Adjustment of biaxial strain in the (0001) plane to reach a set mean nearest-neighbour distance for SnS2 (R-3m)

The aim was to find the biaxial strain in the (0001) plane at which the mean nearest-neighbour distance of SnS2 (R-3m) reached 2.608 Å, within 0.002 Å. This was determined by calculations with rVV10 in the unnamed plane-wave code. Calculations could be carried out only at -1.6, -0.8, 0, +0.8 and +1.6 %.

The first run, at +1.6 %, gave 2.641 Å. 0 % was tried next and gave 2.624 Å. It had been chosen because the value was too high and because stretching a crystal usually moves its atoms apart. A straight line through the last two runs reached the target at about −1.51 %. The nearest available setting, −1.6 %, gave 2.607 Å. With this value inside the tolerance, the search was complete after three runs.

The table below gives every run described above, in the order of execution.

| strain (%) | mean nearest-neighbour distance (Å) |
|---|---|
| 1.6 | 2.641 |
| 0 | 2.624 |
| −1.6 | 2.607 |